The task is to find, among 12 crystals that contain gallium, one with a maximum zone-centre phonon frequency without LO shift of 767 cm⁻¹, within 20 cm⁻¹. Candidates are calculated one by one with PET-OMat-S in UPET 0.3.1. We start from earlier calculations of the mean nearest-neighbour distance. The table gives it for every candidate.

| candidate | mean nearest-neighbour distance (Å) |
|---|---|
| ZnGa2As2 (Cmmm) | 2.68 |
| Ga4In2As3P3 (P3m1) | 2.48 |
| AlGa4InAs6 (P3m1) | 2.51 |
| GaNi5Hg4 (P4/m) | 2.59 |
| Al2GaBSbAs5 (R3m) | 2.40 |
| Hf4GaN3 (P6_3/mmc) | 2.33 |
| Ga6CoCu (P-6m2) | 2.54 |
| AlGa5As6 (C222) | 2.49 |
| AlGaW6 (Pm-3) | 2.57 |
| Al2GaBN4 (I-42m) | 1.73 |
| Ga2FePt4Re (R-3m) | 2.61 |
| Al2GaSbP2 (Imm2) | 2.45 |

Earlier results for crystals that contain gallium show that a larger mean nearest-neighbour distance mostly goes with a lower maximum zone-centre phonon frequency without LO shift. This guides the choice among these candidates. First comes AlGaW6. The calculated maximum zone-centre phonon frequency without LO shift is 340 cm⁻¹. This is too low. The next candidate should have a smaller mean nearest-neighbour distance. Al2GaBN4, at 1.73 Å, gives 775 cm⁻¹. This is within the tolerance. The search is complete.